Candidates: 13 sheets that contain selenium. The electron affinity of each is calculated in turn with r2SCAN in VASP 6.6.1 until one reaches 4.563 eV within 0.080 eV. Structural relaxation was done separately, with r2SCAN+D3(BJ), prior to these calculations.

For each candidate, band gap is already available from earlier calculations:

```
candidate,form,band gap (eV)
GeSn2Se6,2 layers,0.6
Sn3Se4S2,single layer,1.2
GaSe,single layer,2.1
GeAsSe,single layer,2.3
Bi2Te2Se,3 layers,0.7
MoSe2,2 layers,1.3
InSe,2 layers,1.9
Pt2Se3S,2 layers,0.7
Hf3SeS5,3 layers,1.4
In4Se3S,2 layers,1.6
Sb4Te5Se,2 layers,0.5
WMoTeSe3,2 layers,1.1
HfTiSe2S2,single layer,0.2
```

Among sheets that contain selenium, band gap and electron affinity mostly move in opposite directions in earlier results: a larger band gap goes with a smaller electron affinity. The search uses this.

Starting with GaSe, the calculated electron affinity is 3.462 eV.

To raise the value, a crystal with a smaller band gap is taken: WMoTeSe3, at 1.1 eV. Its result is 3.656 eV.

The last value is too low. Moving to a smaller band gap, the next candidate is HfTiSe2S2, with 0.2 eV. It gives 5.588 eV.

The result is above the target, so the next candidate has a larger band gap: Bi2Te2Se, at 0.7 eV. It gives 4.578 eV.

This crystal is the one sought. The search is complete.